Among 14 crystals of space group Pm, a crystal with a minimum optical phonon frequency of 87.17 cm⁻¹, within 3.00 cm⁻¹, is sought. Candidates are calculated one after another with PET-OMat-S, using UPET 0.3.1.

The following table gives, for each candidate, the bulk modulus taken from earlier calculations.

```
candidate    bulk modulus (GPa)
Ni2IrSi2Ge                172.8
Co2Ag3PdSn2                99.1
Ti3TaSi3Ge                153.9
Mn3PdIrMo3                192.5
Al4Ga4AsN7                149.8
Si3Ge3Sn2                  57.7
Ti2PtIrSi4                160.1
Hf3MoSi4                  160.4
Al2Ga4Sb3P3                56.8
Mn3NiSb3As5               117.4
Co6NiPd                   165.5
Ti3CoSi4                  148.9
GaInSbN                    31.3
TiTaSiGe                  158.7
```

For crystals of space group Pm, the minimum optical phonon frequency is mostly higher where the bulk modulus is higher, according to earlier results. This relation informs the selection. The first crystal taken up is Ti2PtIrSi4, and its minimum optical phonon frequency is found to be 59.03 cm⁻¹. To bring the result up, a candidate with a higher bulk modulus is needed. The next calculation is for Mn3PdIrMo3, with a bulk modulus of 192.5 GPa, and gives 84.89 cm⁻¹. This crystal is therefore the one sought, and the search ends here.